The task is to find the strain along [0001] under uniaxial stress that brings the uniaxial stress of Al2GaInO6 (R3) to -4.141 GPa within 0.500 GPa. To this end, calculations were performed with PET-OMAD-S in UPET 0.3.1. The runs are restricted to -2, -1, +1 and +2 %, and no other settings are available.

The initial run was made at -2 % and produced -5.537 GPa. It is established that more stretching needs more tensile stress. Given that the value so far is too low, the next setting to examine is +1 %, and its result is 2.801 GPa. The target is bracketed by the runs at -2 % and +1 %. An intermediate setting, -1 %, gives -2.789 GPa. The available settings do not permit a result within the tolerance. The results for -2 % and -1 %, which are adjacent, bracket the target of -4.141 GPa without either falling inside the tolerance. The setting -1 % comes nearest, with -2.789 GPa, and linear interpolation gives an estimate of about -1.5 % for the target.